Among 13 crystals that contain calcium, the search looks for a Debye temperature of 475.0 K, within 10.0 K. Each candidate receives its own calculation with MACE-MPA-0+D3(BJ) in MACE 0.3.16. The table below gives the known mean atomic mass for all candidates.

| candidate | mean atomic mass (u) |
|---|---|
| CaZrO3 (R-3) | 35.9 |
| CaS (rock salt) | 36.1 |
| CaMg2Hg3O6 (C2/m) | 65.5 |
| NaCa2LiSi2H2O8 (P1) | 18.5 |
| BaCaO4 (P2_1/c) | 40.2 |
| Ca2SiGeN4 (I-4) | 29.6 |
| SrCaHf2O6 (P4/mmm) | 58.1 |
| Ca6Si2SO (C2/m) | 34.5 |
| CaBeO4 (P2_1/c) | 18.8 |
| BaCaTi2O6 (P4mm) | 36.9 |
| Ca2ScBiO6 (R-3) | 43.0 |
| Ca3SiO (Pm-3m) | 32.9 |
| SrCa2O3 (Immm) | 36.0 |

In earlier results for crystals that contain calcium, the Debye temperature is mostly lower when the mean atomic mass is higher. The candidates are chosen with this in mind.

1. The search starts with NaCa2LiSi2H2O8, whose Debye temperature comes out at 603.3 K.
2. That is too high, so the next candidate has a higher mean atomic mass: CaZrO3, with a mean atomic mass of 35.9 u. It gives 486.7 K.
3. By a linear estimate, the target corresponds to a mean atomic mass of about 37.6 u. Of the candidates left, BaCaTi2O6 with 36.9 u comes closest and returns 472.5 K.

This crystal meets the target of 475.0 K, so no further candidate follows.